Which of 12 crystals of space group C2/m has a mean nearest-neighbour distance of 2.7178 Å, within 0.0300 Å, is determined with PBEsol in VASP 6.6.1, the mean nearest-neighbour distance being calculated for one candidate at a time. The mean atomic mass of each candidate is already known and is listed below.

| candidate | mean atomic mass (u) |
|---|---|
| InAsOF5 | 37.59 |
| PdPtSi | 109.86 |
| Zr2HfTiN4 | 58.10 |
| LuYSi2O7 | 39.28 |
| Cu4Ag | 72.41 |
| Mn3Co3S2O4 | 39.14 |
| Hf2TaNb2C5 | 78.38 |
| Sr2PtSeO6 | 54.53 |
| YCO | 38.97 |
| SrHfRu4Si4 | 78.27 |
| NbRe2Mo | 140.32 |
| Fe3Te4 | 96.85 |

The choice is guided by earlier results for crystals of space group C2/m, in which those with a higher mean atomic mass mostly have a larger mean nearest-neighbour distance. As the first candidate, Fe3Te4 is calculated, and its mean nearest-neighbour distance comes out as 2.5357 Å. As the value is too low, PdPtSi is calculated next, its mean atomic mass being higher at 109.86 u. The result is 2.4488 Å. The result for PdPtSi moved away from the target, against the rule of thumb, so the mean atomic mass is not all that counts. The search is continued. As the value is too low, NbRe2Mo is calculated next, its mean atomic mass being higher at 140.32 u. The result is 2.7096 Å. The target is met by this crystal, so no further candidates are examined.